Screening of films with (010) faces by ionisation energy

Among 8 films with (010) faces, a crystal with an ionisation energy within 0.04 eV of 5.94 eV is sought. Each candidate is calculated in turn with SCAN, using GPAW. The structures used here had been relaxed with PBEsol in a previous step.

The table below lists the band gap of each candidate from earlier calculations.

| candidate | crystal structure | film | band gap (eV) |
|---|---|---|---|
| Si3Ge4C(010) | Cm | 9.4 Å | 0.3 |
| Al3As2P(010) | Cc | 17.9 Å | 1.2 |
| AlGaB2N4(010) | Cm | 7.1 Å | 2.4 |
| Sr2Ca2H7Br(010) | – | 14 Å, Br at the surface | 3.6 |
| AlH3(010) | Pnnm | 11.0 Å | 3.4 |
| Al3Ga2As3P2(010) | Cm | 7.9 Å | 1.4 |
| Li5BrCl4(010) | Immm | 10.3 Å | 5.7 |
| NaAgH2F4(010) | C2/m | 8.8 Å | 3.1 |

Since earlier results for films with (010) faces mostly pair a larger band gap with a higher ionisation energy, the candidates are chosen accordingly.

Starting with AlH3(010), the result is 6.58 eV. Being above the target, this calls for a smaller band gap. Al3Ga2As3P2(010), at 1.4 eV, gives 5.63 eV. From a straight line through the two latest results, the target corresponds to a band gap of roughly 2.1 eV. Among the remaining crystals, AlGaB2N4(010) (2.4 eV) is closest. Its result is 5.49 eV. Against the rule of thumb, the value for AlGaB2N4(010) departs from the target. The band gap is therefore only a partial guide, and the search continues. Being below the target, this calls for a larger band gap. NaAgH2F4(010), at 3.1 eV, gives 5.96 eV. This crystal meets the target of 5.94 eV within the tolerance, and the search stops.